Which of 16 crystals of four elements has a minimum direct gap of 1.21 eV, within 0.10 eV? To answer this, the minimum direct gap is calculated for one candidate at a time with r2SCAN in the unnamed code. Values of the mean nearest-neighbour distance for all candidates, obtained in earlier calculations, are collected in the table below.

\begin{tabular}{lr}
\hline
candidate & mean nearest-neighbour distance (Å) \\
\hline
YSc2In2N5 (C2/m) & 2.27 \\
Ag2SnTe2Se (Cmc2\_1) & 2.69 \\
MgZnHgTe3 (P3m1) & 2.73 \\
Al4SbAsP2 (R3m) & 2.42 \\
AlGaInAs3 (P3m1) & 2.48 \\
MgNb2Pb3O9 (P-3m1) & 2.13 \\
SiGeSn2O8 (I-4m2) & 1.75 \\
Li2WSiO6 (P4/m) & 1.91 \\
Ta2NbSbO10 (Pmm2) & 1.93 \\
MgZnSi2O6 (R3) & 1.81 \\
TiZnCS (R3m) & 2.03 \\
Tl2CuAuO2 (C2/m) & 2.09 \\
CdHgSnSe3 (P3m1) & 2.70 \\
AlGa2In2N5 (I-4m2) & 1.98 \\
LaYGa2O6 (I-42m) & 2.05 \\
Ca6BiSbN2 (Fm-3m) & 2.63 \\
\hline
\end{tabular}

The choice is guided by earlier results for crystals of four elements: within that group, those with a larger mean nearest-neighbour distance mostly show a smaller minimum direct gap.

Beginning with CdHgSnSe3, the result is 0.85 eV.

Since the result falls short of the target, Ca6BiSbN2 is chosen next for its smaller mean nearest-neighbour distance of 2.63 Å. Its value is 0.74 eV.

The result for Ca6BiSbN2 moved away from the target, against the rule of thumb, so mean nearest-neighbour distance is not all that counts. The search continues. Since the result falls short of the target, AlGaInAs3 is chosen next for its smaller mean nearest-neighbour distance of 2.48 Å. Its value is 0.64 eV.

This goes against the rule of thumb: AlGaInAs3 lies further from the target, showing that mean nearest-neighbour distance is not the whole story. The search goes on. Since the result falls short of the target, Al4SbAsP2 is chosen next for its smaller mean nearest-neighbour distance of 2.42 Å. Its value is 1.16 eV.

This crystal matches the target within the tolerance and is the one sought.